We wish to identify which of 10 crystals with the antifluorite structure comes within 0.300 ×10⁵ m/s of a Fermi velocity of 10.573 ×10⁵ m/s. Each candidate is calculated separately in FLEUR with LDA. The geometry of each crystal was fixed in advance by a relaxation with PBE. To guide the search we use the mean atomic mass, which is known for each candidate and shown in the following table.

```
candidate  mean atomic mass (u)
Ir2P                     138.47
Al2Pt                     83.01
V2Ni                      53.53
Zn2Pt                    108.61
Hg2Pt                    198.75
Pt2Si                    139.41
Ni2Si                     48.49
Ga2Pt                    111.51
Fe2Ni                     56.79
In2Pt                    141.57
```

To choose among the candidates, we can draw on earlier results for crystals with the antifluorite structure. In these, crystals with a higher mean atomic mass mostly have a higher Fermi velocity.

For the first run we choose Ir2P, and obtain 9.554 ×10⁵ m/s. Because this is too low, the next run is for In2Pt, a crystal with a higher mean atomic mass (141.57 u). It yields 10.683 ×10⁵ m/s. This is the crystal we were looking for, and the search ends here after two runs.